### Finding a match for a specified defect formation energy among selenium vacancies

The goal was to identify which of 11 selenium vacancies has a defect formation energy of 1.3 eV to within 0.1 eV. For this purpose, the defect formation energy was calculated with PBE+D3(BJ) in VASP, one candidate after another.

The candidates and their maximum shift of a host atom, taken from earlier calculations, are summarised in the following table.

| candidate | crystal structure | defect | max. shift of a host atom (Å) |
|---|---|---|---|
| Ti2Pt3Se10 | P-3m1 | Se vacancy (site 1 of 5), cell of 44 atoms | 0.389 |
| W4Se7S | P3m1 | Se vacancy (site 3 of 7), cell of 35 atoms | 0.089 |
| TiPtTe2Se2 | Pm | Se vacancy (next to 1 Pt and 2 Ti), cell of 23 atoms | 0.220 |
| W3MoSe7S | P3m1 | Se vacancy (site 2 of 7), cell of 35 atoms | 0.089 |
| W2MoSe2S4 | Cm | Se vacancy (next to 1 Mo and 2 W), cell of 26 atoms | 0.101 |
| ZrHfSe2S2 | P3m1 | Se vacancy (next to 3 Zr), cell of 23 atoms | 0.056 |
| Ga4Se3S | P3m1 | Se vacancy (site 3 of 3), cell of 31 atoms | 0.222 |
| ZrTiSe2S2 | P-3m1 | Se vacancy, cell of 23 atoms | 0.198 |
| Mo2TeSe3 | Pmm2 | Se vacancy (site 3 of 3), cell of 23 atoms | 0.070 |
| GeSnSe3S | Pm | Se vacancy (site 2 of 6), cell of 23 atoms | 0.587 |
| ZrHf3Te2Se6 | Pm | Se vacancy (site 1 of 6), cell of 23 atoms | 0.080 |

Among selenium vacancies, earlier results indicate that a larger maximum shift of a host atom is mostly accompanied by a lower defect formation energy. This relation was used to select the next candidate.

We began with the Se vacancy in ZrHf3Te2Se6, for which the calculation yields 3.9 eV.

The value exceeds the target, and we therefore selected the Se vacancy in GeSnSe3S, whose maximum shift of a host atom of 0.587 Å is larger. Its calculation gives 1.3 eV.

With agreement within the tolerance, this crystal is the one sought, found after two runs.